**Finding the biaxial strain in the (0001) plane that gives TiTaSnS6 (P3m1) a chosen volume per atom**

Here the biaxial strain in the (0001) plane serves as the setting to be tuned. The goal is a volume per atom of 21.0 Å³ for TiTaSnS6 (P3m1), within 0.1 Å³, as calculated with r2SCAN+D3(BJ) in GPAW 26.7.0. Only the settings -1, 0, +1 and +2 % are accessible in the calculations.

The initial setting is 0 %. It gives 20.4 Å³.
The value obtained so far was too low. It is known that stretching a crystal usually gives it more volume. The next run therefore used +1 %, on the side this points to. It gave 20.7 Å³.
Following a straight line through the two latest results, the target should lie near +2.0 %. The run is made at +2 % and yields 21.0 Å³.
With this result, the target of 21.0 Å³ is met within the tolerance. The search is complete.

The runs described above are summarised below in chronological order.

| strain (%) | volume per atom (Å³) |
|---|---|
| 0 | 20.4 |
| 1 | 20.7 |
| 2 | 21.0 |